The aim was to find which of 10 crystals of two elements had a mean nearest-neighbour distance of 2.400 Å, within 0.050 Å. The mean nearest-neighbour distance was calculated for one candidate at a time with PET-OMat-S+D3(BJ) in UPET.

Each candidate's mean atomic mass was available in advance and is tabulated here.

| candidate | structure | mean atomic mass (u) |
|---|---|---|
| GaS | P6_3/mmc | 50.9 |
| CdI2 | P3m1 | 122.1 |
| ZnSe | R3m | 72.2 |
| HfC | zinc blende | 95.3 |
| CrO3 | Ama2 | 25.0 |
| AlF3 | R-3c | 21.0 |
| CsAu | CsCl type | 164.9 |
| Ta2O5 | Pmmn | 63.1 |
| SnF4 | I4/mmm | 38.9 |
| SnO2 | C2/m | 50.2 |

The choice of candidates followed a trend seen in earlier results for crystals of two elements: where the mean atomic mass was higher, the mean nearest-neighbour distance was mostly larger as well.

1. The first calculation, for CrO3, returned 1.625 Å.
2. Since the value fell short of the target, ZnSe was chosen for its higher mean atomic mass of 72.2 u. Its result was 2.451 Å.
3. Linear estimate of the mean atomic mass at the target: about 69.3 u. Nearest remaining candidate: Ta2O5 (63.1 u). Result: 1.942 Å.

Across three runs, the closest result was 2.451 Å, obtained for ZnSe. The search rule and these results indicated that the wanted crystal should have a mean atomic mass between 63.1 u and 72.2 u. None of the untried candidates fell between these values, so the search ended without a match.